# Selection of a crystal of prescribed minimum direct gap from single layers that contain oxygen

Objective: one of 12 single layers that contain oxygen with a minimum direct gap of 2.77 eV, to within 0.08 eV. Method: vdW-DF-C09 in SIESTA, one candidate per run. Earlier calculations give the mean nearest-neighbour distance of each candidate:

| candidate | mean nearest-neighbour distance (Å) |
|---|---|
| MgSn3O4 | 2.10 |
| IO3 | 1.93 |
| MgPb3O4 | 2.14 |
| BrO3 | 1.75 |
| MoSnO5 | 1.88 |
| PbO | 2.35 |
| SnO | 2.26 |
| YIO | 2.60 |
| ZnMoO4 | 1.85 |
| MoO3 | 1.78 |
| PtO2 | 2.04 |
| WMoO6 | 1.79 |

For single layers that contain oxygen, a larger minimum direct gap is mostly found together with a larger mean nearest-neighbour distance, according to earlier results. Candidates are chosen accordingly. The first calculation, for YIO, yields 3.95 eV. The next candidate, MgPb3O4, has a smaller mean nearest-neighbour distance of 2.14 Å, chosen because the last result was too high. Its result is 2.87 eV. A linear estimate in mean nearest-neighbour distance gives about 2.10 Å. The best match left is MgSn3O4 (2.10 Å), with 2.76 eV. The crystal therefore matches the target of 2.77 eV within tolerance, after three runs.